For Al4Sb3P (P-43m), which biaxial strain in the (001) plane gives a minimum direct gap of 0.700 eV, within 0.010 eV? Each run is a PBE calculation in SIESTA. Structures: relaxed first with PBEsol, a separate method. Only the following settings are available: -3, -2, -1 and 0 %.

A first calculation at -2 % yields 0.793 eV.

The result exceeds the target. To find the direction, a second run is made at -1 %. Result: 0.885 eV.

From the last two runs, a straight line puts the target at about -3.0 %. At -3 % the value is 0.697 eV.

That meets the tolerance, and the search stops after three runs.